The longitudinal speed of sound of crystals of space group P4/mmm and the choice of a crystal

The task is to find which of 12 crystals of space group P4/mmm has a longitudinal speed of sound of 4.928 km/s, within 0.090 km/s. The longitudinal speed of sound is calculated with MACE-MPA-0 in MACE 0.3.16, one candidate at a time. The table below lists the mean nearest-neighbour distance of each candidate, as known from earlier calculations.

```
candidate	mean nearest-neighbour distance (Å)
NiWSi2	2.555
HfAlCo2	2.587
Sr3Hf2TaO9	2.215
ScRuBi2O6	2.160
In2CoNi	2.717
Ti2SnPbO6	2.138
CaSn2PbO6	2.204
SrZrAl2O6	1.996
Ti2FeRu	2.604
TiTaIr2	2.703
CdHgS2	2.774
Ba2TaIrO6	2.188
```

Among crystals of space group P4/mmm, a larger mean nearest-neighbour distance has mostly gone together with a lower longitudinal speed of sound in earlier results, and the search makes use of this.

The search starts with Ba2TaIrO6. Its longitudinal speed of sound is 5.399 km/s.

The result lies above the target. We therefore turn to a crystal with a larger mean nearest-neighbour distance, namely Sr3Hf2TaO9 (2.215 Å), and obtain 6.160 km/s.

Contrary to the rule of thumb, Sr3Hf2TaO9 lies further from the target. Evidently the mean nearest-neighbour distance is not the whole story, and we continue. Since the value is too high, the next candidate is NiWSi2, with a larger mean nearest-neighbour distance of 2.555 Å. Its result is 5.848 km/s.

To bring the value down, we move to a larger mean nearest-neighbour distance and take CdHgS2, at 2.774 Å. The calculation gives 3.720 km/s.

The two latest results, taken on a straight line, point to a mean nearest-neighbour distance of roughly 2.650 Å. We choose Ti2FeRu, whose mean nearest-neighbour distance of 2.604 Å is the nearest remaining, and obtain 6.595 km/s.

A straight line through the last two results puts the target at a mean nearest-neighbour distance of about 2.703 Å. Of the remaining candidates, TiTaIr2 comes nearest, at 2.703 Å, and it gives 4.874 km/s.

Its result lies within the tolerance of the target, so this is the crystal sought, found after six runs.